**PtIrSi2 (P2_1/m): solving for the share of Si replaced by Ga at a given density of states near the Fermi level**

Question: at which share of Si replaced by Ga does the density of states near the Fermi level of PtIrSi2 (P2_1/m) reach 0.248 states/eV per atom, within 0.004 states/eV per atom? We answer it with calculations using PBE in VASP. The available settings are 0, 6.25, 12.5 and 25 %. There are no runs at any other setting.

The first calculation, at 0 %, yields 0.162 states/eV per atom. Too low at an extreme setting means the search can only move one way. The next run uses 6.25 % and returns 0.176 states/eV per atom. Closer, but not there yet. Further in the same direction, at 25 %, we get 0.250 states/eV per atom. This lies within the tolerance of the target, and the search is done. Between the runs, interpolation puts exactly 0.248 states/eV per atom at roughly 24.49 %.